## Search for a target formation energy among crystals that contain germanium

Among 11 crystals that contain germanium, we seek one with a formation energy of -0.274 eV/atom within 0.060 eV/atom. The formation energy is calculated for one candidate at a time with MACE-MPA-0 in MACE 0.3.16. Earlier calculations provide the volume per atom for every candidate, as summarised in the following table.

```
candidate            volume per atom (Å³)
Ti2Ge3SnO9 (P4/mmm)                  12.3
Co3PdSi2Ge2 (Pm)                     13.2
Co2GeP (P-6m2)                       12.7
Ge3SnSe2S2 (Imm2)                    25.4
PdPtSiGe (Pc)                        15.8
VGe2 (P6_222)                        14.6
Hf2Si6GeC7 (P3m1)                    12.9
HfGe2SnO8 (Cm)                       12.5
Ge2BiSbTe2Se3 (Cm)                   30.2
ZnGeO2 (R-3m)                        11.9
NiPd2RuGe2 (P-4m2)                   14.8
```

Earlier results for crystals that contain germanium show that those with a larger volume per atom mostly also have a higher formation energy. This tendency guides the choice of candidates. The first candidate is Co3PdSi2Ge2, with a calculated formation energy of -0.383 eV/atom. The result being too low, the search proceeds to NiPd2RuGe2, whose volume per atom of 14.8 Å³ is larger. It returns -0.339 eV/atom. A straight line through the last two results places the target at a volume per atom of about 17.2 Å³. Among the remaining candidates, PdPtSiGe (15.8 Å³) comes closest and gives -0.530 eV/atom. Contrary to the rule of thumb, PdPtSiGe moved the result away from the target. Evidently the volume per atom does not account for everything, and the search goes on. With the result too low, Ge3SnSe2S2 is selected for its larger volume per atom (25.4 Å³). Its calculated value is -0.259 eV/atom. After four runs, Ge3SnSe2S2 is found to meet the target, with -0.259 eV/atom.